**Density of crystals of space group C2 that contain tin and selection of a candidate**

The aim is to identify which of 12 crystals of space group C2 that contain tin has a density of 4.67 g/cm³, within 0.20 g/cm³. The density is calculated for one candidate at a time with MACE-MPA-0 in MACE. The mean atomic mass of each candidate is already known and is listed below.

| candidate | mean atomic mass (u) |
|---|---|
| Si2Ge3SnN8 | 36.06 |
| Zr2Hf3SnO2 | 108.58 |
| Zn2Cu4GeSnSe8 | 75.50 |
| GeSnO4 | 42.56 |
| Si3Ge5Sn2 | 68.48 |
| Sn4Pb6Te6Se3S | 137.63 |
| Si2SnO6 | 30.10 |
| Mg2SiSnP4 | 39.91 |
| In5Sn | 115.47 |
| CuAuSi4Sn4 | 84.77 |
| CuAuSn6Bi2 | 139.07 |
| ZrHf2Si2SnO12 | 45.28 |

The choice of candidates is guided by earlier results for crystals of space group C2 that contain tin, in which a higher mean atomic mass mostly goes with a higher density. Starting with CuAuSn6Bi2, a value of 8.68 g/cm³ was obtained. As the last result is too high, Si3Ge5Sn2, with a lower mean atomic mass (68.48 u), was calculated next and gave 4.67 g/cm³. The value falls within the tolerance, so the search was stopped at this crystal.